# Finding the pressure at which ZnCdF4 (Cmmm) reaches a target change in volume per atom

At what pressure is the change in volume per atom of ZnCdF4 (Cmmm) -3.78 %, to within 0.50 %? We find out with PBEsol calculations in Quantum ESPRESSO 7.5. Runs are possible only at 3, 6, 9 and 12 GPa.

At 6 GPa, the first result is -5.22 %.

The value is too low. To learn which way it moves, we run at 12 GPa as well and obtain -9.31 %.

A straight line through the last two runs reaches the target near 3.9 GPa. The nearest available setting is 3 GPa, which gives -2.82 %.

The target, -3.78 %, falls between two neighbouring settings, 3 GPa and 6 GPa. Neither result lies within the tolerance, so no setting fits. 3 GPa comes nearest with -2.82 %. By linear interpolation, the target corresponds to about 4.2 GPa.